ScInSeO2 (P2/m): vary pressure until the lattice parameter c is 5.80 Å (tolerance 0.02 Å). Calculated with PET-OMAD-S using UPET. Runs are available only at 0, 5, 10, 15 and 20 GPa.

First run at 0 GPa gives 6.11 Å.

Because pressure usually shortens the lattice parameters, a value that is too high calls for a step toward 5 GPa. Run at 5 GPa: 5.97 Å.

A line through the last two results gives about 11.1 GPa. Nearest setting is 10 GPa, result 5.87 Å.

From a linear fit to the last two runs, target near 13.5 GPa. Closest setting 15 GPa gives 5.80 Å.

The result is close enough to 5.80 Å. Search ends.